At what pressure is the lattice parameter c of NaSn2BiO6 (P4mm) equal to 4.073 Å, within 0.002 Å? We settle this with r2SCAN calculations in VASP 6.6.1. Only the settings 0, 1.5, 3 and 4.5 GPa can actually be computed here.

At 1.5 GPa, the first result is 4.067 Å.

So far the result is too low. We know that pressure usually shortens the lattice parameters. That points us to 0 GPa, and this run gives 4.078 Å. No setting works here. The settings 0 GPa and 1.5 GPa are neighbours, and the target 4.073 Å falls between their results without either being close enough. The best we can do is 0 GPa, at 4.078 Å. Interpolating linearly, the target would be hit at about 0.7 GPa.